Screening crystals that contain hafnium for a target mean nearest-neighbour distance

Among 11 crystals that contain hafnium, one with a mean nearest-neighbour distance of 2.19 Å ± 0.02 Å is sought. Each candidate is calculated in turn, using SevenNet-0 in SevenNet 0.13.0. Known mean atomic mass for all candidates:

```
candidate   structure  mean atomic mass (u)
HfTi2N2O         I4mm                    53
HfTaSi4          Pmma                    79
HfSi2SnO8          P3                    40
HfTiN2          P-6m2                    64
Sr3Hf2TiO9      P-3m1                    54
SrZrHfPbO6        R3m                    66
HfTaN2          P-6m2                    97
ZrHfSO3          Amm2                    58
Hf8C3N3            Cm                   108
HfSi2SnS8        Pmmm                    51
HfMnW            Imma                   139
```

Guide for the choice: in earlier results on crystals that contain hafnium, those with a higher mean atomic mass mostly had a larger mean nearest-neighbour distance.

The search begins with HfTi2N2O, which gives 2.11 Å. The value is too low. HfTiN2, with a higher mean atomic mass of 64 u, comes next and gives 2.19 Å. This crystal is the one sought. Search complete.